### Search over biaxial strain in the (001) plane for a specified volume per atom of K2Te (antifluorite)

The aim is to establish, by PBEsol calculations in GPAW, the biaxial strain in the (001) plane at which the volume per atom of K2Te (antifluorite) equals 44.8 Å³ to within 0.1 Å³. Only the settings -2, -1, 0, +1 and +2 % are available for calculation.

The initial run was made at 0 % and gave 43.8 Å³. The value so far is too low. Since stretching a crystal usually gives it more volume, the next setting is +2 %, on the side this indicates. It gives 44.8 Å³. The value falls within tolerance, which concludes the search after two runs.